## The volume per atom of TaPtSe4 (C2/c) as a function of strain along [010] under uniaxial stress

The goal is a volume per atom of 21.459 Å³ for TaPtSe4 (C2/c), with a tolerance of 0.008 Å³. We vary the strain along [010] under uniaxial stress and calculate each case with PBE+D3(BJ) in VASP 6.6.1. Not every setting can be computed. The runs are limited to -0.75, 0, +0.75 and +1.5 %.

The search begins at +0.75 %, and this run gives 21.436 Å³. Here the result is too low. Since stretching a crystal usually gives it more volume, we can tell where to look rather than guess. The next run uses +1.5 %, and it yields 21.478 Å³. We have now tried +0.75 % and +1.5 %, which sit next to each other among the settings. Their results lie on either side of 21.459 Å³, but neither is close enough. The best we can report is +1.5 %, with 21.478 Å³. A straight line between the two points meets the target at roughly +1.16 %.